# Crystals that contain zinc: locating a target band gap

Among 8 crystals that contain zinc, the one sought has a band gap of 3.177 eV, allowing 0.100 eV. Its band gap is obtained candidate by candidate with mBJ in VASP. The crystal structures had been relaxed with PBEsol before these calculations.

The mean atomic mass of each candidate is already known:

| candidate | mean atomic mass (u) |
|---|---|
| Zn4Te2SeS (Amm2) | 78 |
| MgZn2O3 (P6_3mc) | 34 |
| K2ZnCdF6 (P4/mmm) | 37 |
| MgZn4SeS4 (R3m) | 49 |
| Hf2ZnHgO6 (R32) | 72 |
| Zn3TeN4 (Pmn2_1) | 47 |
| ZnCd4Te5 (R3m) | 115 |
| Mg2ZnO3 (C2/m) | 27 |

Within crystals that contain zinc, earlier results link a higher mean atomic mass to a smaller band gap in most cases, which guides the choice of candidates. The first candidate is Mg2ZnO3, with a band gap of 4.606 eV. With the result too high, MgZn4SeS4 is chosen for its higher mean atomic mass of 49 u. It returns 3.156 eV. MgZn4SeS4 meets the target with 3.156 eV, after two runs.